# Selecting among films with (10-10) faces a crystal with a chosen surface energy

We wish to identify which of 13 films with (10-10) faces comes within 0.080 J/m² of a surface energy of 0.972 J/m². Each candidate is calculated separately in GPAW with PBE.

Before we begin, it is helpful to see the mean nearest-neighbour distance of each candidate. The values in the table come from earlier calculations.

| candidate | crystal structure | film | mean nearest-neighbour distance (Å) |
|---|---|---|---|
| Ni2Ge3(10-10) | P-3m1 | 10.5 Å | 2.38 |
| CuI(10-10) | wurtzite | 14.9 Å | 2.60 |
| GaSn(10-10) | NiAs type | 7.6 Å | 2.75 |
| TlSe(10-10) | P6_3/mmc | 17.9 Å | 2.94 |
| CaMgS2(10-10) | R-3m | 4.5 Å | 2.57 |
| VGaC2(10-10) | P6_3mc | 14.3 Å | 1.91 |
| Al3Cu2(10-10) | P-3m1 | 14.4 Å | 2.48 |
| TaNb2C3(10-10) | P-3m1 | 11.0 Å | 2.13 |
| NiCu(10-10) | R-3m | 5.1 Å | 2.45 |
| InP(10-10) | wurtzite | 7.3 Å | 2.52 |
| TiWN2(10-10) | P-3m1 | 7.4 Å | 2.09 |
| NaNbS2(10-10) | P6_3/mmc | 11.8 Å | 2.55 |
| CuSn(10-10) | NiAs type | 7.3 Å | 2.58 |

Within films with (10-10) faces, earlier results show that the surface energy is mostly lower when the mean nearest-neighbour distance is larger. This observation guides the choice that follows.

1. We begin with TaNb2C3(10-10). Its surface energy comes out as 3.147 J/m².
2. We are above the target, so we look for a larger mean nearest-neighbour distance. The choice falls on GaSn(10-10), with 2.75 Å, which gives 0.404 J/m².
3. A linear estimate from the last two results suggests a mean nearest-neighbour distance of roughly 2.62 Å. Among those left, CuI(10-10) is the nearest, at 2.60 Å. Its result is 0.080 J/m².
4. The value for CuI(10-10) lies further from the target than before, so the mean nearest-neighbour distance cannot be the only consideration. We nevertheless continue with the search. Since the value is too low, the next candidate should have a smaller mean nearest-neighbour distance. We take Ni2Ge3(10-10) (2.38 Å) and find 0.962 J/m².

This crystal therefore meets the target of 0.972 J/m², and the search is complete. It took four runs.